### The volume per atom of Al2SeS (R3m) and the pressure needed to hit the target

My goal was a volume per atom of 21.8 Å³ for Al2SeS (R3m), within 0.2 Å³, by adjusting the pressure. I did the calculations in MACE 0.3.16 at the MACE-MPA-0+D3(BJ) level. The settings available to me are 0, 1.5, 3 and 4.5 GPa, and nothing in between.

I began with 4.5 GPa, which gave 20.6 Å³.

The last result was too low, and since pressure lowers the volume per atom, 1.5 GPa was the sensible next setting. That run gave 22.5 Å³.

From a linear estimate based on the last two results, the target should lie near 2.6 GPa. I ran the closest available setting, 3 GPa, and got 21.3 Å³.

I ended without a setting that works. 1.5 GPa and 3 GPa are adjacent settings whose results bracket 21.8 Å³, yet both miss the tolerance. 3 GPa comes closest at 21.3 Å³, and interpolating linearly puts the target near 2.4 GPa.